Finding the pressure at which SiC (R3m) reaches a target lattice thermal conductivity at 300 K

At which pressure does the lattice thermal conductivity at 300 K of SiC (R3m) reach 604 W/(m K), within 10 W/(m K)? Calculations with PBEsol in VASP 6.6.1 are used to find it. Runs are possible at 0, 5, 10 and 20 GPa only.

The search begins at 0 GPa, which gives 383 W/(m K). Because the first run sat at the edge of the range and its value was too low, the search can only move in one direction. 5 GPa is next and yields 442 W/(m K). A linear estimate from the last two runs puts the target near 18.7 GPa. The next run is at 20 GPa, the closest setting available, and gives 599 W/(m K). This is within the tolerance, and the search ends after three runs.